We are looking among 13 crystals that contain tellurium for one with an effective hole mass of 0.11 mₑ, give or take 0.02 mₑ. Each candidate is calculated separately with PBE+D3(BJ) in CP2K. Before these calculations, the structures had been relaxed with PBEsol.

Here is the band gap of each candidate, as found in earlier calculations.

| candidate | band gap (eV) |
|---|---|
| Zn2CdHgTe4 (I-4) | 0.57 |
| MgZn2TeSe2 (P3m1) | 0.84 |
| ZnCdHgTe3 (P3m1) | 0.33 |
| Zn3TeSeS (P3m1) | 0.48 |
| Zn2Cd2TeSe2S (P3) | 0.94 |
| CsGaTe2 (C2/c) | 1.44 |
| Zn2CdTeSe2 (P3m1) | 0.59 |
| Mg2Zn2Te3S (Pm) | 0.57 |
| Zn6Te2Se3S (P1) | 0.49 |
| Li4TeSeO8 (Amm2) | 2.72 |
| GaBTeO2 (Cc) | 1.04 |
| Zn2TeSe (P2) | 0.48 |
| MgZnCdTe3 (P3m1) | 1.08 |

The choice follows a trend seen for crystals that contain tellurium. Earlier results show that a larger band gap mostly comes with a larger effective hole mass. For MgZnCdTe3, the first candidate, the effective hole mass is 0.23 mₑ. Too high. We move to a smaller band gap and take Zn2Cd2TeSe2S, with 0.94 eV, which gives 0.25 mₑ. Zn2Cd2TeSe2S went the wrong way despite its band gap. So band gap alone does not decide it, and the search goes on. Since that is too high, we choose MgZn2TeSe2, with a smaller band gap of 0.84 eV, and obtain 0.25 mₑ. Above the target, so a smaller band gap is next: Zn2CdHgTe4 with 0.57 eV. Result: 0.12 mₑ. This is the crystal we were after, found after four runs.